The task is to find, among 11 gold-doped crystals, one whose change in volume per atom is 0.8 % within 0.1 %. The change in volume per atom comes from PBEsol calculations in VASP, run for one candidate at a time.

The distance to the site's neighbours of each candidate is already known from earlier calculations:

```
candidate   crystal structure                                                                defect  mean distance to neighbours (Å)
GeTe                      R3m  Au-doped, −1.5% biaxial strain in the (0001) plane, cell of 32 atoms                           2.9224
ZrTi2PtSi4                 Pm                                            Au-doped, cell of 32 atoms                           2.6894
Mg2SiSnO6                  R3                                            Au-doped, cell of 40 atoms                           2.2768
MnGeO3                    R-3                                            Au-doped, cell of 40 atoms                           2.4386
MgAl2Cu                  Cmcm                                            Au-doped, cell of 32 atoms                           2.6671
Co2PdPtSi4                 Pm                                            Au-doped, cell of 32 atoms                           2.6182
CoNi3Si8                Pm-3m                                            Au-doped, cell of 24 atoms                           2.4919
Mg3SeS2                  P3m1                                            Au-doped, cell of 24 atoms                           2.5032
Cd3HgSe4                 P3m1                                            Au-doped, cell of 32 atoms                           2.5625
Al2CuPt                  P4mm                                            Au-doped, cell of 32 atoms                           2.7383
MgZnSiO4                 Imma                                            Au-doped, cell of 28 atoms                           2.2323
```

For gold-doped crystals, earlier results link a larger distance to the site's neighbours to a smaller change in volume per atom in most cases. This is used to pick the next candidate. The search begins with Au-doped MgZnSiO4, which gives 2.3 %. That is too high, so the next pick has a larger distance to the site's neighbours: Au-doped MnGeO3, with 2.4386 Å. It gives 0.8 %. With this result inside the tolerance, the search is complete after two runs.